This search looks for a crystal with a mean nearest-neighbour distance of 2.5145 Å, within 0.0300 Å, among 10 crystals of space group Pm. The mean nearest-neighbour distance is calculated with GFN1-xTB in tblite 0.8.0, one candidate at a time. For all candidates, the mean atomic mass is known in advance. It is listed in the following table.

| candidate | mean atomic mass (u) |
|---|---|
| SiC | 20.05 |
| SiGeSn2 | 84.53 |
| Si3Ge11Sn2 | 70.04 |
| Co3PdSi4 | 49.44 |
| Si5Ge3 | 44.79 |
| AlGa2In3P6 | 58.06 |
| Al2Ga2As3N | 54.02 |
| ZrSi2N4 | 29.06 |
| AlGa7Sb2As6 | 75.51 |
| WMoS4 | 68.01 |

The choice of candidates is guided by earlier results for crystals of space group Pm. In these, the mean nearest-neighbour distance is mostly larger when the mean atomic mass is higher.

The search starts with Si3Ge11Sn2. The result is 2.4838 Å. The value is too low. AlGa7Sb2As6 is calculated next, because its mean atomic mass of 75.51 u is higher. The result is 2.4927 Å. The target of 2.5145 Å is met by this crystal. The search stops after two runs.